Here 15 films with (100) faces are screened for an ionisation energy of 6.0 eV, within 0.2 eV. The ionisation energy of each candidate is computed separately with PBE in SIESTA 5.4.2. Earlier calculations provide the band gap of the candidates. The following table summarises them.

| candidate | crystal structure | film | band gap (eV) |
|---|---|---|---|
| Zr2SiSnO8(100) | I-4m2 | 10.2 Å | 2.567 |
| Sr2HfTiO6(100) | I4/m | 11.3 Å | 2.970 |
| HfTiO4(100) | Pmma | 7.8 Å | 2.349 |
| WO3(100) | P4/ncc | 8.0 Å | 1.781 |
| Si3Ge(100) | P2/m | 12.8 Å, H-capped | 0.884 |
| KLaPdO3(100) | C2/m | 19.6 Å | 0.284 |
| HfGeO4(100) | Cmmm | 13.1 Å | 0.913 |
| Sc2GeTe4(100) | I-4m2 | 8.9 Å | 0.575 |
| Sn2SeS(100) | Pmn2_1 | 8.2 Å | 0.939 |
| MgZn3Cd2O6(100) | C2 | 15.2 Å | 0.963 |
| Na2HgO2(100) | I4/mmm | 3.5 Å | 1.826 |
| In3Sb2As(100) | I-4m2 | 6.9 Å | 0.400 |
| HfO2(100) | P4_2/mnm | 9.7 Å | 4.160 |
| SiGe(100) | Pnma | 19.6 Å, H-capped | 0.437 |
| NbSi2BiO8(100) | I-4m2 | 6.9 Å | 2.114 |

The choice of candidates rests on earlier results for films with (100) faces. In these, the ionisation energy is mostly higher where the band gap is larger. The first candidate, Si3Ge(100), gives 4.6 eV. A result that is too low calls for a larger band gap. The candidate Na2HgO2(100) has 1.826 eV. It yields 2.6 eV. The result for Na2HgO2(100) runs against the expected trend. Thus the band gap is not the only factor. Being below the target, this calls for a candidate with a larger band gap. Sr2HfTiO6(100), at 2.970 eV, gives 5.9 eV. This value is within the tolerance. The search thus ends after three runs with this crystal.